Which of 11 crystals of space group C222 that contain selenium has a lattice parameter a of 8.023 Å, within 0.090 Å? I calculate the lattice parameter a with PET-OMAD-S in UPET, one candidate at a time. The mean atomic mass of each candidate is already known and listed below.

| candidate | mean atomic mass (u) |
|---|---|
| In4Cu2AsPSe4 | 84.01 |
| Sn2Se6C | 80.36 |
| Sc2In2GeSnSe8 | 81.62 |
| Sc4Cu2AsPSe4 | 60.72 |
| Zn5TeSeS3 | 62.97 |
| Ga3Ge2BiSe8 | 85.37 |
| Cd2TeSe | 107.85 |
| Ge2BiSb3Se8 | 96.52 |
| Al4Cu2AsPSe4 | 54.73 |
| Zn6Te4SeS | 84.48 |
| Ga4Cu2AsPSe4 | 68.98 |

Among crystals of space group C222 that contain selenium, earlier results show that a higher mean atomic mass mostly comes with a larger lattice parameter a. So I use the mean atomic mass to decide which candidate to try. I start with Sc4Cu2AsPSe4. The calculation gives 5.864 Å. The result is below the target. I therefore choose Ge2BiSb3Se8, with a higher mean atomic mass of 96.52 u, and get 8.036 Å. So this crystal is the one I wanted, and I stop here.